A crystal with an effective electron mass of 1.0 mₑ, to within 0.1 mₑ, is to be found among 13 crystals of three elements. Each candidate is calculated in turn with PBEsol in VASP 6.6.1. Values of the band gap from earlier calculations are given below for all candidates.

```
candidate,structure,band gap (eV)
SiTe2O6,P2_1/c,3.51
InBN2,P-4m2,0.77
Si3Sn3N8,Imm2,1.48
InSbSe3,Cc,0.65
Mg3Te2S,P3m1,1.60
Cd2HgS3,I-4m2,0.44
YCuTe2,I-42d,1.03
Si3SnO8,Imm2,3.29
Al3Sb2As,Cm,0.73
ZrTiO4,I-4m2,2.23
HfSi5N8,F-43m,3.16
Na4GeO3,Cc,1.91
CdPbTe2,R3m,0.84
```

A trend known from earlier results for crystals of three elements was used: a larger band gap mostly goes with a larger effective electron mass.

Cd2HgS3 is calculated first. An effective electron mass of 0.1 mₑ is obtained.

A crystal with a larger band gap is required, as the last value is too low. HfSi5N8, whose band gap is 3.16 eV, yields 0.5 mₑ.

The last value lies below the target. Moving to a larger band gap, SiTe2O6 (3.51 eV) is calculated, and 1.0 mₑ is obtained.

The target 1.0 mₑ is thereby met, so this crystal was taken as the one looked for.